The ionisation energy as a criterion for choosing among films with (110) faces that contain nitrogen

Which of 10 films with (110) faces that contain nitrogen has an ionisation energy of 5.77 eV, within 0.08 eV? The ionisation energy is calculated for one candidate at a time with PBEsol in the unnamed plane-wave code.

Earlier calculations give the mean nearest-neighbour distance of every candidate. These values are collected in the following table.

```
candidate      crystal structure                     film  mean nearest-neighbour distance (Å)
YSc4GaN6(110)                  –   9 Å, Ga at the surface                                 2.16
Al3P2N(110)                    –   12 Å, N at the surface                                 2.14
GaN(110)             zinc blende                   11.3 Å                                 1.91
Ga2InN3(110)                   –  10 Å, In at the surface                                 1.96
ScInN2(110)               P4/mmm                   11.4 Å                                 2.23
Sc3In2N5(110)               C2/m                    9.1 Å                                 2.11
ZnCN2(110)                 I-42d                   12.4 Å                                 1.40
GaAlN2(110)               P4/mmm                    8.3 Å                                 2.04
ScN(110)             zinc blende                    6.8 Å                                 2.02
YSc4InN6(110)                  –   9 Å, In at the surface                                 2.21
```

Among films with (110) faces that contain nitrogen, a larger mean nearest-neighbour distance has in earlier results mostly gone together with a lower ionisation energy. The search draws on this tendency.

1. We begin with YSc4InN6(110), which gives 4.21 eV.
2. This is too low, so a crystal with a smaller mean nearest-neighbour distance comes next. It is GaN(110), with a mean nearest-neighbour distance of 1.91 Å, and it gives 5.82 eV.

This value is close enough to the target of 5.77 eV. The search among the crystals ends here.